## Si5Ge3 (Amm2): search over biaxial strain in the (100) plane for a target in-plane stress

Goal: an in-plane stress of -2.95 GPa (within 0.40 GPa) for Si5Ge3 (Amm2), to be reached by adjusting the biaxial strain in the (100) plane. All runs used PBE in CP2K. Runs were possible only at -2, -1, +1 and +2 %.

Started at +1 %. Result: 1.76 GPa. The value so far was too high. Since more stretching needs more tensile stress, the next run used -1 %, on the side this pointed to, and gave -1.85 GPa. A straight line through the last two runs reached the target at about -1.6 %. The nearest available setting was -2 %, which gave -3.78 GPa. The search ended without a match. The target, -2.95 GPa, lay between the results for -2 % and -1 %, two neighbouring settings, yet both missed it by more than the tolerance. -2 % came closest at -3.78 GPa. Linear interpolation put the target at roughly -1.6 %.